Band gap of CdSe (wurtzite) and the isotropic strain required for a given value

At what isotropic strain does the band gap of CdSe (wurtzite) reach 1.20 eV, within 0.02 eV? Calculations with r2SCAN in the unnamed code are used to answer this. Only the settings -4.91, -1.51, 0 and +0.76 % may be used for the runs.

A first run at 0 % gives 1.11 eV. Since the result is too low and its trend with the setting is not yet known, a further run follows at +0.76 %, with 1.05 eV. Linear estimation from the last two runs suggests -1.14 %. Taking the nearest available setting, -1.51 %, one obtains 1.21 eV. This falls within the tolerance of the target, so the search ends.